Selection of a crystal by net spin moment per atom from crystals of space group P6_3mc

Which of 11 crystals of space group P6_3mc has a net spin moment per atom of 0.373 μB, within 0.040 μB, is determined with PBE in VASP 6.6.1, the net spin moment per atom being calculated for one candidate at a time. The table below lists the volume per atom of the candidates as known from earlier calculations.

| candidate | volume per atom (Å³) |
|---|---|
| Ca3Ni3Cu5Sn4 | 18.31 |
| TiNb2V3Co6 | 13.10 |
| TaNb2Mn3Co6 | 12.48 |
| Na6MnSi3P | 24.42 |
| TaNb2Fe9 | 12.81 |
| Ca3Mg3FeP4 | 20.46 |
| FeBC | 8.01 |
| Lu8MnZn3 | 23.56 |
| SrMnS3 | 20.93 |
| Y8In3Ni | 27.57 |
| Nb2CrCo9 | 12.19 |

Among crystals of space group P6_3mc, a smaller net spin moment per atom is mostly seen where the volume per atom is larger, according to earlier results. This guides the selection.

As the first candidate, Ca3Mg3FeP4 is calculated, and its net spin moment per atom comes out as 0.206 μB.

The result falls short of the target, and a candidate with a smaller volume per atom is therefore chosen, namely Ca3Ni3Cu5Sn4 (18.31 Å³). It yields 0.000 μB.

The value obtained for Ca3Ni3Cu5Sn4 does not follow the expected tendency and moves away from the target. The volume per atom alone is thus not decisive, and the search proceeds. As the value is too low, TiNb2V3Co6 is calculated next, its volume per atom being smaller at 13.10 Å³. The result is 0.395 μB.

The target value of 0.373 μB is reached with this crystal, after three runs in total.